Finding the biaxial strain in the (001) plane that gives Nb2Pd3Se8 (Pbam) the right in-plane stress

The question is which biaxial strain in the (001) plane gives Nb2Pd3Se8 (Pbam) an in-plane stress of −0.5 GPa, within a tolerance of 0.1 GPa. Each step is a calculation with r2SCAN, carried out in VASP. Because runs can only be performed at -2, -1, +1 and +2 %, the question comes down to choosing among these settings.

The search begins at +2 %, where the result is 0.8 GPa. It is known that more stretching needs more tensile stress. Since the value found so far is too high, the search shifts accordingly to +1 %, where the result is 0.4 GPa.

Fitting a straight line to the last two points puts the target near −1.2 %. At −1 %, the nearest setting available, the result is −0.5 GPa. This result is close enough to the target of −0.5 GPa, and the search stops.

The table below lists every run described above, in the order in which it was carried out.

```
strain (%)  in-plane stress (GPa)
2                             0.8
1                             0.4
−1                           −0.5
```